At which biaxial strain in the (001) plane does the effective electron mass of PbF2 (Pnma) reach 0.854 mₑ? A deviation of 0.007 mₑ is allowed. The runs use vdW-DF-cx in SIESTA 5.4.2. The settings at which a calculation may be performed are restricted to 0, +1.2, +2.4 and +3.6 %.

The first result is 0.925 mₑ. It comes from the run at 0 %. The first run used a setting at one end of the range. Its result was too high. Only settings on one side remain. The next run uses +1.2 %. It gives 0.893 mₑ. A straight line through the last two runs reaches the target at about +2.7 %. The nearest available setting is +2.4 %. It gives 0.869 mₑ. A linear estimate puts the target near +3.1 %. The nearest setting available is +3.6 %. There the result is 0.836 mₑ. The search ends without a match. +2.4 % and +3.6 % are neighbouring settings. Their results bracket 0.854 mₑ. Both miss the tolerance. +2.4 % comes closest, with 0.869 mₑ. Linear interpolation puts the target at about +2.9 %.